Matching a desired minimum optical phonon frequency across crystals of space group Cmc2_1

To find a crystal among 11 crystals of space group Cmc2_1 with a minimum optical phonon frequency of 104.8 cm⁻¹ (within 4.0 cm⁻¹), candidates were calculated one after another at the PBEsol level using the unnamed code.

From earlier calculations, the volume per atom is available for all candidates. These values are listed below.

```
candidate  volume per atom (Å³)
Ag2SnSeS2                 24.65
Mg2CdSeS2                 24.32
MgZn2O3                   11.81
Mg2SbN3                   13.54
Zn2PN3                    10.39
Ga3PN2                    13.80
Ag2SnTe3                  32.43
MgCd2S3                   23.96
Ga3AsN2                   14.32
Ti2N2O                    16.24
Ga3SbN2                   15.49
```

In earlier results for crystals of space group Cmc2_1, crystals with a larger volume per atom mostly had a lower minimum optical phonon frequency, which guides the selection here.

For the first candidate, Zn2PN3, the calculation gives 127.5 cm⁻¹. The value lies above the target, and the next candidate, Ga3AsN2, has a larger volume per atom of 14.32 Å³. It yields 95.3 cm⁻¹. A linear estimate from the last two results places the target near a volume per atom of 13.16 Å³. The closest remaining candidate is Mg2SbN3, with 13.54 Å³. It gives 132.8 cm⁻¹. As the result is too high, Ga3PN2 was taken next because of its larger volume per atom, 13.80 Å³, and it gives 108.5 cm⁻¹. Since this lies within the tolerance, this crystal is the one that was looked for, and four runs were needed in all.